Using UPET with PET-MAD-S 1.6, runs at several settings were made to find the share of Ga replaced by Si at which the lattice parameter c of Ga2PN (P3m1) is 5.790 Å, within 0.003 Å. Only the settings 0, 5.56, 12.5 and 25 % were available for the runs.

The first run, at 0 %, gives 5.849 Å. Run one used an end setting and came out too high. That leaves settings on one side only. Next is 12.5 %, which gives 5.803 Å. The last step went in the right direction but not far enough, so the next run was made further on at 25 %, which gives 5.791 Å. This is close enough to the target of 5.790 Å, so the search ended after three runs.